At which strain along [0001] under uniaxial stress does the minimum direct gap of SiC (wurtzite) come to 4.250 eV, within a tolerance of 0.020 eV? Calculations with r2SCAN, carried out in GPAW, are used to answer this. Runs were possible at -3, -1.5, 0, +1.5 and +3 % only, and the discussion below is confined to these settings.

At 0 %, the initial calculation yields a value of 4.487 eV. The value lies above the target. To establish the direction of the dependence, the calculation is repeated at -3 %, where the result is 4.260 eV. The deviation from the target is within the tolerance. The search is accordingly complete after two runs.